The goal is a lattice parameter b of 4.275 Å, within 0.010 Å, for GaIn5As6 (Cm). The setting to adjust is the share of As replaced by Sb, and each run uses SevenNet-l3i5+D3(BJ) in SevenNet 0.13.0. The settings that can be run are 0, 16.7, 50, 83.3 and 100 %, and nothing in between.

The first run, at 83.3 %, gives 4.517 Å.

With the result above the target and only one run done, the direction is unclear. A run at 100 % gives 4.585 Å.

Taking a straight line through the last two points, the target falls at about 24 %. Running at the nearest setting, 16.7 %, gives 4.304 Å.

Since the last step did not go far enough, we continue to 0 % and get 4.272 Å.

This meets the target: at 0 % the value is 4.272 Å, close enough to 4.275 Å, after four runs in total.

If one interpolates between the runs, 4.275 Å itself falls at about 1.6 %.